## Target density among crystals that contain copper

Task: find which of 9 crystals that contain copper has a density of 5.419 g/cm³, within 0.200 g/cm³. The density is calculated for one candidate at a time with SevenNet-0 in SevenNet 0.13.0.

The following table gives the mean atomic mass of every candidate, known in advance.

| candidate | structure | mean atomic mass (u) |
|---|---|---|
| In8Cu5Au3 | P-3m1 | 114 |
| Co2CuRu | Imm2 | 71 |
| Al8Cu3Pt | C2 | 50 |
| CuAgHgSnSe4 | Ama2 | 101 |
| AlCo3Cu4 | P3m1 | 57 |
| CuS2 | Pnnm | 43 |
| Ni3Cu5 | P2/m | 62 |
| Li2CuAuO2 | Fmmm | 51 |
| Al2NiCu | P3m1 | 44 |

Within crystals that contain copper, candidates with a higher mean atomic mass have mostly shown a higher density in earlier results, which directs the selection.

Starting with Ni3Cu5, the result is 8.976 g/cm³. This is too high, so the next candidate has a lower mean atomic mass: CuS2, with 43 u. It gives 4.288 g/cm³. The last two results give a linear estimate of about 48 u for the mean atomic mass, so Al8Cu3Pt, at 50 u, is next. It gives 5.474 g/cm³. The crystal therefore meets the target 5.419 g/cm³, which completes the search.